### Target electron affinity across films with (100) faces

Among 14 films with (100) faces, one with an electron affinity of 3.5 eV, within 0.1 eV, is sought. Each candidate gets a separate HSE06@PBE calculation in GPAW. All calculations use structures previously relaxed with PBEsol. From earlier calculations, the candidates have the following band gaps:

```
candidate       crystal structure    film  band gap (eV)
PbBrF(100)                 P4/nmm  10.4 Å          3.760
TaAlO4(100)                  C2/m  11.6 Å          5.881
Rb2S3(100)                 Cmc2_1  14.7 Å          2.436
MgPbO2(100)                P4/nmm   6.0 Å          2.614
NbGaO4(100)                  C2/m  17.9 Å          5.372
AlGa2AsP2(100)              I-4m2   5.9 Å          0.888
Ba2CaB2O6(100)               C2/m  12.6 Å          4.489
NaBiS2(100)                  Fdd2   9.9 Å          1.394
ZnCd2SeS2(100)               Imm2   6.1 Å          2.792
MgCd2Se3(100)               I-4m2   4.3 Å          2.989
GaAlN2(100)                Pmn2_1   9.4 Å          3.746
Ga2InN3(100)               Cmc2_1   9.9 Å          2.324
Te8S(100)                      C2   3.7 Å          1.651
Al2B3N5(100)                   C2  12.5 Å          4.965
```

Earlier results for films with (100) faces show that a larger band gap mostly goes with a smaller electron affinity. This guides the choice. Candidate one is Te8S(100), at 3.7 eV. Since the result lies above the target, Ga2InN3(100) comes next, with a larger band gap of 2.324 eV. Its value is 4.5 eV. The value of Ga2InN3(100) went the wrong way, so the band gap does not settle the result on its own. The search continues. Since the result lies above the target, PbBrF(100) comes next, with a larger band gap of 3.760 eV. Its value is 3.0 eV. The last two results, joined by a straight line, place the target at a band gap of about 3.281 eV. MgCd2Se3(100), at 2.989 eV, is nearest and gives 3.5 eV. With this result, the crystal sought is found after four runs.